**Finding a crystal with a set density among crystals of space group C2/m that contain nitrogen**

Candidates: 12 crystals of space group C2/m that contain nitrogen. Target density: 9.8 g/cm³, within 0.2 g/cm³. Method: PBE in CP2K 2026.2, one candidate at a time.

Below, each candidate appears with its known mean atomic mass.

```
candidate,mean atomic mass (u)
YGaInN3,53
ZrHf3N4,85
Nb2V4N3,48
HfMo5N6,62
Sc5Al2N7,27
Zr2Ti3N5,40
HfTiN2,64
HfNb2N3,68
ZrMo5N6,55
MgSnC2N4,28
TiMo5N6,51
Nb3CN2,53
```

Among crystals of space group C2/m that contain nitrogen, a higher mean atomic mass mostly goes with a higher density. Earlier results show this. The choice of candidate follows it. Candidate one is Nb2V4N3. Result: 6.8 g/cm³. The result falls short of the target. So the search moves to a higher mean atomic mass, picking HfNb2N3 (68 u). The result is 10.1 g/cm³. Linear estimate for the mean atomic mass: about 66 u. Nearest remaining candidate: HfTiN2, at 64 u. Result: 9.8 g/cm³. This is the crystal that was looked for. The search took three runs.